Selecting a crystal by band gap from crystals that contain cadmium

The goal is a band gap of 2.58 eV, with a tolerance of 0.10 eV. We go through 15 crystals that contain cadmium one at a time and calculate the band gap with mBJ in VASP. A relaxation with PBE precedes these calculations and supplies the crystal structures.

The following table gives the mean atomic mass of the candidates, known before the search.

| candidate | mean atomic mass (u) |
|---|---|
| Cd4TeSeS2 (Pm) | 90 |
| RbCd2AsSe (I-4m2) | 93 |
| Zn5Cd2O7 (R3m) | 47 |
| MgZn4CdO6 (Cm) | 41 |
| CdF2 (Pnma) | 50 |
| Cd5HgSe3S3 (Pm) | 91 |
| Zn4CdO5 (Cm) | 45 |
| ZrHfCd2O6 (R3) | 59 |
| Zn2CdSe2S (Cm) | 72 |
| ZnCd3Te4 (P-43m) | 114 |
| CaZnCd2O4 (Pm) | 49 |
| Zn4CdSe4S (Imm2) | 72 |
| Mg5Cd3Se3S5 (Cm) | 53 |
| Cd2HgSe3 (Imm2) | 110 |
| CdTiO3 (R-3) | 42 |

The choice follows a trend in earlier results for crystals that contain cadmium: where the mean atomic mass is higher, the band gap is mostly smaller.

1. The search begins with CaZnCd2O4. Its band gap comes out at 2.47 eV.
2. To bring the result up toward the target, we choose a lower mean atomic mass: Zn5Cd2O7 with 47 u, giving 1.63 eV.
3. The value for Zn5Cd2O7 departs from the target instead of approaching it, so the mean atomic mass alone does not guide the search reliably. Further candidates follow. Since the value is too low, the next choice is MgZn4CdO6, with a lower mean atomic mass of 41 u. The calculation returns 2.53 eV.

This crystal matches the target of 2.58 eV, so no further candidate is needed.